Here we're looking for the biaxial strain in the (001) plane that gives Si2GeO6 (C2) a density of 3.125 g/cm³, within 0.006 g/cm³. The calculations are done with r2SCAN in GPAW 26.7.0. Keep in mind that the choices are 0, +0.8, +1.6 and +2.4 %. We can't do a run at any other setting.

We start at 0 % and get 3.209 g/cm³.

The value so far is too high, and we know that stretching a crystal usually lowers its density. That points us to +1.6 %, which gives 3.128 g/cm³. That lands inside the tolerance around the target of 3.125 g/cm³, so we stop.